Among 9 gold-doped crystals, I looked for one with a change in volume per atom of −1.7 % (within 0.1 %), calculating the candidates one after another with PBEsol in GPAW 26.7.0.

The candidates and their distances to the site's neighbours, as obtained in earlier calculations, are as follows:

| candidate | crystal structure | defect | mean distance to neighbours (Å) |
|---|---|---|---|
| ZnGeO3 | R-3 | Au-doped, cell of 40 atoms | 2.16 |
| Ru | fcc | Au-doped, cell of 27 atoms | 2.73 |
| Cs2PdF6 | Fm-3m | Au-doped, cell of 36 atoms | 2.04 |
| AlRu | P4/mmm | Au-doped, +3% biaxial strain in the (001) plane, cell of 32 atoms | 2.83 |
| Hf2PtIrSi2 | Pmc2_1 | Au-doped, cell of 24 atoms | 2.54 |
| Al3NiCu | P-3m1 | Au-doped, cell of 30 atoms | 2.67 |
| Al6Ag | R-3 | Au-doped, cell of 28 atoms | 2.85 |
| GeSnTeSe | R3m | Au-doped, cell of 28 atoms | 2.56 |
| Ge2Sn4Te3Se3 | Pm | Au-doped, cell of 24 atoms | 2.93 |

The choice of candidates is guided by earlier results for gold-doped crystals, in which a larger distance to the site's neighbours has mostly gone together with a smaller change in volume per atom.

Au-doped Al6Ag was calculated first and gives a change in volume per atom of −0.2 %. The result is too high, so a crystal whose distance to the site's neighbours is larger comes next. That is Au-doped Ge2Sn4Te3Se3 (2.93 Å), which gives −1.8 %. So Au-doped Ge2Sn4Te3Se3 is the answer, giving −1.8 %, and the search needed two runs.